The transverse speed of sound of 13 crystals that contain molybdenum is calculated one candidate after another with MACE-MPA-0 in MACE 0.3.16, until one is within 0.1 km/s of 3.7 km/s.

Known values of mean atomic mass for each candidate are given in the table.

| candidate | structure | mean atomic mass (u) |
|---|---|---|
| CoNiMo | I4mm | 71.2 |
| Cr4MoN5 | R-3m | 37.4 |
| NiMo3 | Pm-3n | 86.6 |
| VMoTe2 | P-3m1 | 100.5 |
| CrMoN | P4/nmm | 54.0 |
| Co3Pd2MoSi3 | Amm2 | 63.3 |
| ZrHfMoN3 | Imm2 | 67.9 |
| MoPb2 | P6_222 | 170.1 |
| AlNiWMo | F-43m | 91.4 |
| Ta2MoN3 | R32 | 83.3 |
| ReMoSbS2 | Pm | 93.6 |
| Zr2MoN3 | I4/mmm | 53.4 |
| WMo3 | C2/m | 117.9 |

Earlier results for crystals that contain molybdenum show that those with a higher mean atomic mass mostly have a lower transverse speed of sound. This was used to guide the choice.

The first candidate is ZrHfMoN3, with a transverse speed of sound of 3.0 km/s. The value is below the target, and Zr2MoN3, with a lower mean atomic mass of 53.4 u, is tried next. It gives 3.7 km/s. This crystal is therefore the one that was looked for.